Finding the biaxial strain in the (001) plane that gives AuCl (I4_1/amd) a target minimum direct gap

This workflow looks for the biaxial strain in the (001) plane that brings the minimum direct gap of AuCl (I4_1/amd) to 2.68 eV, with a tolerance of 0.02 eV. The calculations use HSE06@PBE in GPAW 26.7.0. Before these calculations, the structures had been relaxed with a different method, r2SCAN. Only the settings -1.5, 0, +1.5 and +3 % can be computed.

At 0 %, the first calculation gives 2.36 eV. The value is too low. Since one run alone does not tell which direction raises it, a second run follows at +1.5 %, giving 2.51 eV.

A linear estimate from the last two results places the target near +3.2 %. The next run is therefore at +3 %, the closest setting available, and it gives 2.69 eV. This value matches 2.68 eV within the tolerance, which ends the search.

All of the runs from the steps above are collected here in the order they were carried out.

| strain (%) | minimum direct gap (eV) |
|---|---|
| 0 | 2.36 |
| 1.5 | 2.51 |
| 3 | 2.69 |